### The linear thermal expansion coefficient at 300 K of crystals of space group Pm-3m compared with a target value

The task is to find, among 13 crystals of space group Pm-3m, one with a linear thermal expansion coefficient at 300 K of 49.05 ×10⁻⁶/K, to within 1.00 ×10⁻⁶/K. Each candidate is calculated separately with PBEsol in Quantum ESPRESSO 7.5.

Values of the shear modulus for all candidates, known from earlier calculations, are given here.

```
candidate	shear modulus (GPa)
Rb3KF4	15
Ti3NbC4	203
Hf3NbC4	203
Ca3MgS4	43
Zr3NbC4	187
Na4I3Br	10
Na4Br3Cl	13
Ca3PbO	47
Ca4TeSe3	32
SrCa3O4	73
Mg8SiGe3	43
InNi3N	73
TiAl3N4	203
```

Within crystals of space group Pm-3m, the linear thermal expansion coefficient at 300 K has mostly been smaller where the shear modulus is higher, according to earlier results. This rule, limited to crystals of space group Pm-3m, steers the choice of candidates. The first candidate is TiAl3N4, with a linear thermal expansion coefficient at 300 K of 7.31 ×10⁻⁶/K. The result falls short, and the next choice is Na4I3Br, whose shear modulus of 10 GPa is lower. It yields 49.43 ×10⁻⁶/K. That is within the tolerance of the target, and this crystal is the one we wanted.